**Search of crystals that contain scandium for a given Debye temperature**

Among 14 crystals that contain scandium, one with a Debye temperature of 612.1 K, within 10.0 K, is sought. Candidates are calculated one at a time with PET-OMAD-S in UPET. Earlier calculations provide the mean nearest-neighbour distance of every candidate, listed below.

| candidate | structure | mean nearest-neighbour distance (Å) |
|---|---|---|
| Sc4AlInN6 | C2/m | 2.16 |
| Sc4SbAs3 | Pm-3m | 2.76 |
| Y2Sc4InN7 | Cm | 2.25 |
| ScInN2 | P-3m1 | 2.27 |
| Sc4SbP3 | Pm-3m | 2.70 |
| Sc2HfN3 | Immm | 2.22 |
| Sc5AlN6 | P31m | 2.05 |
| Y2Sc2GaN5 | R3m | 2.27 |
| ScGaCu2 | Heusler | 2.64 |
| ScAlIn2N4 | R-3m | 2.20 |
| Y3ScS4 | Pm-3m | 2.70 |
| KScO2 | R-3m | 2.28 |
| ScTi7 | P-6m2 | 2.86 |
| Y2ScAl8InN12 | Cm | 1.94 |

Among crystals that contain scandium, those with a larger mean nearest-neighbour distance have mostly had a lower Debye temperature in earlier results, and the choice of candidates follows this.

The first candidate is KScO2, with a Debye temperature of 586.3 K.

The result is too low, so Y2Sc4InN7 follows, with a smaller mean nearest-neighbour distance of 2.25 Å. It yields 673.5 K.

Too high, hence a larger mean nearest-neighbour distance. ScInN2, at 2.27 Å, gives 612.4 K.

This crystal meets the target 612.1 K within the tolerance and ends the search after three runs.